## Search over share of Zn replaced by Mg for a target formation energy in KZn4AsO3 (P-6m2)

For KZn4AsO3 (P-6m2) we set out to find the share of Zn replaced by Mg at which its formation energy reaches −1.67 eV/atom, within 0.03 eV/atom, by calculation with WC in SIESTA 5.4.2. Our runs are restricted to 0, 25, 50, 75 and 100 %, which means any answer must come from among these points.

A first run at 25 % yielded −1.16 eV/atom. That was higher than wanted, but one run could not show which way to go, so we probed at 0 % as well and found −0.99 eV/atom. The last step went the wrong way, so we moved to the other side, to 50 %, which gave −1.40 eV/atom.

Following a straight line through the previous two results, we expected to meet the target at about 83 %. The closest available setting, 75 %, gave −1.57 eV/atom. From a linear estimate based on the last two runs we expected the target at about 90 %, so we ran at 100 %, the closest setting available, and obtained −1.73 eV/atom. With the neighbouring settings 75 % and 100 % bracketing the target of −1.67 eV/atom but neither result within the tolerance, the search concluded without success. Of the two, 100 % came nearest, at −1.73 eV/atom. Linear interpolation between them gives an estimate of about 91 %.

The table below lists all runs described so far, in the order in which they were made.

\begin{tabular}{lr}
\hline
share replaced (\%) & formation energy (eV/atom) \\
\hline
25 & -1.16 \\
0 & -0.99 \\
50 & -1.40 \\
75 & -1.57 \\
100 & -1.73 \\
\hline
\end{tabular}